The lattice parameter a of GeN2 (Pa-3) depends on the share of N replaced by F. We look for the share of N replaced by F that gives 4.686 Å, within 0.003 Å. For this we run PBEsol calculations in the unnamed code. The calculations can be done only at 0, 3.12, 6.25 and 12.5 %.

We begin with 6.25 %. This gives 4.716 Å. The value is too high. To find the direction, we try 12.5 %. This gives 4.748 Å.

A straight line through the last two runs reaches the target at about 0.4 %. The nearest available setting is 0 %. It gives 4.684 Å. The value lies within the tolerance. We stop after three runs.